We want to find the strain along [100] under uniaxial stress at which TaNb2VO10 (Pm) has a uniaxial stress of -1.248 GPa, to within 0.300 GPa. The calculations are done with r2SCAN+D3(BJ) in VASP. Keep in mind that calculations are possible at -1.5, -0.75, +0.75 and +1.5 % and at no other settings.

The starting point is +1.5 %, with a result of 2.334 GPa.

Known from physics: more stretching needs more tensile stress. With the current value too high, the search moves to +0.75 % and obtains 1.209 GPa.

The last two runs, joined by a straight line, point to roughly -0.89 %. At -0.75 %, the nearest setting available, the result is -1.357 GPa.

With this, the target of -1.248 GPa is met within the tolerance, and the search stops.